For AlGaSbAs (P3m1), which biaxial strain in the (0001) plane gives a strain normal to the plane of −1.1 % within 0.1 %? Calculations with MACE-MPA-0+D3(BJ) in MACE 0.3.16 answer this. The calculations cover -2, -1, +1 and +2 %. No other settings are available.

We begin at −1 % and get 0.6 %. It is known that a crystal that is stretched in a plane usually gets thinner across it. The value is too high, so +2 % is the next setting. It gives −1.1 %. This is within the tolerance. The search ends after two runs.